## Biaxial strain in the (001) plane as a handle on the volume per atom of WO3 (P4/nmm)

We look for the biaxial strain in the (001) plane that gives WO3 (P4/nmm) a volume per atom of 13.66 Å³, within 0.03 Å³, using LDA calculations in Quantum ESPRESSO 7.5. Runs can only be set up at the following settings: -1.6, -0.8, 0, +0.8 and +1.6 %.

The search begins at -0.8 %, which gives 13.51 Å³. So far the result is too low, and it is known that stretching a crystal usually gives it more volume. The search therefore continues with 0 % and obtains 13.64 Å³. Since this is within the tolerance, no further runs are needed. In total the search took two runs.